The task: among 9 point defects in crystals that contain gallium, find one with a change in volume per atom of -0.52 %, give or take 0.10 %. Each candidate is calculated separately with GFN1-xTB, using tblite 0.8.0. Here is the distance to the site's neighbours of each candidate, taken from earlier calculations.

```
candidate,crystal structure,defect,mean distance to neighbours (Å)
Al3Ga4As7,R3m,"Bi-doped, cell of 42 atoms",2.654
GaAs,I-4m2,"Te-doped, −3% biaxial strain in the (001) plane, cell of 32 atoms",2.712
Ga3AlAs4,Pmm2,16.7% Si,2.365
Ga3InP4,R3m,"S-doped, cell of 32 atoms",2.508
Ga3InAs2P2,R3m,"N-doped, cell of 32 atoms",2.249
Al2Ga2SbP3,R3m,"As-doped, cell of 32 atoms",2.419
Ga6SbAs5,P3m1,"Cd-doped, cell of 36 atoms",2.695
Al4GaAsP4,Cm,"S-doped, cell of 30 atoms",2.421
Al2Ga2As3P,R3m,"Zn-doped, cell of 32 atoms",2.514
```

Among point defects in crystals that contain gallium, a larger distance to the site's neighbours has mostly gone with a larger change in volume per atom in earlier results, which tells us where to look. We start with Cd-doped Ga6SbAs5, which gives 0.84 %. Since the result exceeds the target, the next candidate has a smaller distance to the site's neighbours. This is S-doped Ga3InP4 (2.508 Å), which gives 1.09 %. This time the rule of thumb failed: S-doped Ga3InP4 took us further from the target. The distance to the site's neighbours alone does not decide the outcome. Since the result exceeds the target, the next candidate has a smaller distance to the site's neighbours. This is Ga3AlAs4 with 16.7% Si (2.365 Å), which gives -0.47 %. This crystal meets the target, and we have found it after three runs.